Target: a volume per atom of 15.93 Å³ for SrCaO2 (R-3m), to within 0.02 Å³. Variable: strain along [0001] under uniaxial stress. Calculations: MACE-MPA-0, MACE 0.3.16. Calculations are available only at -2.4, -1.2, 0, +1.2 and +2.4 %.

The search begins at 0 % with a result of 15.81 Å³.

The result is too low. The next setting, +1.2 %, was taken on the side indicated by the fact that stretching a crystal usually gives it more volume. It gave 15.92 Å³. This is within the tolerance of the target, and the search ends.